## A screen of films with (11-20) faces for a chosen ionisation energy

The question was which of 16 films with (11-20) faces had an ionisation energy of 6.2 eV, within 0.1 eV. We calculated the ionisation energy one candidate at a time, with RPBE in VASP 6.6.1. Before these calculations, the structures were relaxed with PBE.

Each candidate had a band gap from previous calculations. These values are listed below.

| candidate | crystal structure | film | band gap (eV) |
|---|---|---|---|
| PbAs2O6(11-20) | P-31m | 10.0 Å | 2.9 |
| GeSn2C(11-20) | R3m | 4.0 Å | 0.5 |
| AlInAsP(11-20) | P3m1 | 10.3 Å | 1.3 |
| SiGe2C(11-20) | P3m1 | 7.2 Å | 0.2 |
| AlInCdO4(11-20) | R3m | 8.4 Å | 1.2 |
| YScIn2N4(11-20) | – | 7 Å, Y at the surface | 1.2 |
| AlGa2N3(11-20) | P3m1 | 6.4 Å | 1.8 |
| Cd2TeSe(11-20) | P3m1 | 6.8 Å | 1.7 |
| Ge3Sn(11-20) | R3m | 12.7 Å, H-capped | 0.3 |
| ScInN2(11-20) | – | 7 Å, Sc at the surface | 1.3 |
| MgZnSeS(11-20) | P3m1 | 4.1 Å | 3.2 |
| SiGe2Pb(11-20) | R3m | 4.2 Å | 0.4 |
| Ga2SbAs(11-20) | R3m | 8.5 Å | 0.8 |
| SiGe5(11-20) | P3m1 | 6.1 Å, H-capped | 1.4 |
| SrCaBr4(11-20) | R-3m | 5.2 Å | 4.0 |
| Ga2InAs2P(11-20) | P3m1 | 10.3 Å | 1.0 |

The choice followed earlier results for films with (11-20) faces. In these, the ionisation energy was mostly higher where the band gap was larger.

The first candidate was ScInN2(11-20). Its ionisation energy came out as 4.4 eV.

Below the target. A crystal with a larger band gap was needed. We took MgZnSeS(11-20) (3.2 eV), which gave 6.2 eV.

The crystal matched the target. We stopped here.